Question: at what strain along [100] under uniaxial stress does the volume per atom of Zr2HfO6 (C2) reach 25.492 Å³, within 0.010 Å³? I answered this with PBE calculations in CP2K. There are no runs outside -2.4, -1.2, 0, +1.2 and +2.4 %, so intermediate settings cannot be checked.

At 0 % the result is 25.364 Å³. The last value is too low, and stretching a crystal usually gives it more volume. The next setting is therefore +2.4 %, with a result of 25.487 Å³. That is close enough to 25.492 Å³ to be within the tolerance, so no further runs are needed.